Which of these 13 crystals that contain hafnium has a maximum zone-centre phonon frequency without LO shift of 802.23 cm⁻¹, within 20.00 cm⁻¹? I calculated the maximum zone-centre phonon frequency without LO shift with PET-OMat-S in UPET, one candidate at a time.

From earlier calculations I have the mean nearest-neighbour distance for every candidate:

```
candidate	structure	mean nearest-neighbour distance (Å)
Hf3WO8	P2/m	2.084
Hf2W2N5	C2/m	2.113
HfNb3N4	R-3m	2.225
HfMn3Fe3Ge6	P2	2.526
HfSi5SnC5	P3m1	1.972
HfNbSi2	Immm	2.648
ZrHfTi2N2	Cmmm	2.147
Zr2Hf3N5	R-3m	2.266
Ca2Hf2S3O3	Fmm2	2.262
HfSn5O6	P-6	2.301
Hf2CoPt3Si4	C222	2.447
HfCoNiSi2	I-4m2	2.380
HfTi2MoO8	Pmmm	2.009
```

Among crystals that contain hafnium, a larger mean nearest-neighbour distance has mostly gone with a lower maximum zone-centre phonon frequency without LO shift in earlier results, so I let that guide which candidate to try.

First candidate: HfSi5SnC5, with 956.73 cm⁻¹.

Too high. I moved to ZrHfTi2N2, whose mean nearest-neighbour distance is larger at 2.147 Å, and got 564.59 cm⁻¹.

Linear estimate: mean nearest-neighbour distance of about 2.041 Å. Nearest candidate left: HfTi2MoO8 (2.009 Å), result 789.13 cm⁻¹.

That is close enough to 802.23 cm⁻¹, so the search ends with this crystal.